# Finding the biaxial strain in the (001) plane that gives Sc2Si2O7 (C2/m) the wanted band gap

This search looks for the biaxial strain in the (001) plane that gives Sc2Si2O7 (C2/m) a band gap of 4.078 eV, within 0.010 eV. All runs use PBEsol in VASP. All geometries were relaxed with PBE beforehand. Runs can only be done at the following settings: 0, +1, +2 and +3 %.

The first result, at 0 %, is 4.279 eV. The first run already used the setting at one end of the range, and the result came out too high. That leaves only the settings on one side, so the next run uses +1 %, which gives 4.246 eV. Right direction, but still short of the target. We continue to +2 % and get 4.165 eV. The last two runs, joined by a straight line, point to about +3.1 %. So we take +3 %, the closest available setting, which gives 4.072 eV. This is close enough to the target of 4.078 eV, which ends the search after four runs.